## P (Pa-3): adjusting pressure to obtain a required change in volume per atom

At which pressure does the change in volume per atom of P (Pa-3) reach −59.912 %, within 0.080 %? This is determined here through r2SCAN+D3(BJ) calculations in GPAW. Only the settings 1.5, 3, 4.5 and 6 GPa are accessible to the calculations.

The run at 1.5 GPa returns −59.643 %. An extreme setting was used for the first run, and the resulting value exceeded the target. The remaining settings all lie on one side of it. Of these, 4.5 GPa came next and gave −60.464 %. A linear estimate from the last two results places the target near 2.5 GPa. At 3 GPa, the closest setting available, the value is −60.066 %. Between 1.5 GPa and 3 GPa, two neighbouring settings, the result passes through the target of −59.912 %. Neither setting, however, gives a value within the tolerance, so the search finds no match. The nearest value is −60.066 %, obtained with 3 GPa. Interpolating linearly gives an estimate of about 2.5 GPa for the target.